**Screening crystals of two elements by density**

The task is to pick from 9 crystals of two elements the one whose density is 9.34 g/cm³, to within 0.40 g/cm³. Each candidate in turn is calculated with MACE-MPA-0, using MACE. We already have the mean atomic mass for all candidates. The table lists it.

```json
[
  {"candidate": "TaC", "structure": "P-62m", "mean atomic mass (u)": 96.5},
  {"candidate": "Ta3Sb", "structure": "Pm-3n", "mean atomic mass (u)": 166.2},
  {"candidate": "AlCo", "structure": "P3m1", "mean atomic mass (u)": 43.0},
  {"candidate": "WSn2", "structure": "P6_422", "mean atomic mass (u)": 140.4},
  {"candidate": "FeAu3", "structure": "C2/m", "mean atomic mass (u)": 161.7},
  {"candidate": "Ge2O3", "structure": "P2_1/c", "mean atomic mass (u)": 38.7},
  {"candidate": "Cu7Mo6", "structure": "R-3m", "mean atomic mass (u)": 78.5},
  {"candidate": "Cr3Re7", "structure": "P3m1", "mean atomic mass (u)": 145.9},
  {"candidate": "ErLu", "structure": "WC type", "mean atomic mass (u)": 171.1}
]
```

A guide for crystals of two elements: when the mean atomic mass is higher, the density is mostly higher. Earlier results show this. Starting with Ta3Sb, we obtain 14.91 g/cm³. We need to come down, so we choose TaC, whose mean atomic mass is lower, at 96.5 u. This gives 13.12 g/cm³. That is too high. So we take a crystal with a lower mean atomic mass: AlCo, at 43.0 u. It gives 5.54 g/cm³. A linear estimate from the last two points gives a mean atomic mass of about 69.8 u. Of those left, Cu7Mo6 comes nearest, with 78.5 u. It gives 9.68 g/cm³. This is the crystal we looked for.